The question here is what biaxial strain in the (100) plane brings the mean nearest-neighbour distance of ScAlN2 (P4/mmm) to 2.12 Å, within 0.01 Å. Runs with PET-MAD-S 1.6+D3(BJ) in UPET are used to find it. Calculations exist at -1.5, 0, +1.5 and +3 %. Settings in between were not run.

Starting at 0 %, the calculation gives 2.14 Å.

Because stretching a crystal usually moves its atoms apart, a value that is too high tells us which side to search next. The next setting is -1.5 %, with a result of 2.12 Å.

Since this falls within the tolerance, the search is complete.